The question is simple to state: what biaxial strain in the (001) plane gives ThPd (Pnma) a volume per atom of 24.415 Å³, to within 0.008 Å³? Calculations with r2SCAN in the unnamed plane-wave code provide the answer. For this question, I am limited to 0, +0.5, +1 and +1.5 %.

I start with a run at +1 % and obtain 24.537 Å³. My result is too high at this point. Since stretching a crystal usually gives it more volume, the next setting should be +0.5 %. It gives 24.482 Å³. From the last two runs, a straight line suggests about -0.11 %. I take 0 %, the nearest available setting, which gives 24.419 Å³. The result is close enough to the target, so I end the search after three runs.

For reference, here are all the runs from this section, in the order I carried them out.

| strain (%) | volume per atom (Å³) |
|---|---|
| 1 | 24.537 |
| 0.5 | 24.482 |
| 0 | 24.419 |